This search targets a volume per atom of 24.40 Å³ (within 0.10 Å³) for Mg2GeSnP4 (I-4), varying the share of P replaced by As. All runs use r2SCAN in the unnamed plane-wave code. Runs can be performed at 0, 25, 50, 75 and 100 %, but not at any intermediate setting.

We start at 0 %, which gives 23.52 Å³.

Our first choice was an extreme setting, and its result was too low. All remaining candidates therefore lie on one side, and 50 % comes next, with a result of 24.78 Å³.

The last two runs suggest, on a straight line, a setting of about 35 %. We use 25 % and get 24.14 Å³.

The search ends without a match. Results for 25 % and 50 %, two adjacent settings, enclose 24.40 Å³ but both miss the tolerance. We report 25 %, at 24.14 Å³, as the closest, and estimate from a straight line that the target would be reached at about 35 %.